### Adjusting pressure to reach a set density for Mg3Zn3Cd2O8 (Cm)

Aim: find the pressure at which Mg3Zn3Cd2O8 (Cm) has a density of 4.945 g/cm³, within 0.020 g/cm³. Calculations with PET-OMat-S in UPET. The calculations can be done at 0, 3, 6 and 12 GPa and at no other settings.

Run 1, at 0 GPa, gives 4.809 g/cm³.

With the value too low, 3 GPa is taken next, since pressure raises the density. Obtained: 4.935 g/cm³.

The target was 4.945 g/cm³, and this result is within tolerance. Done.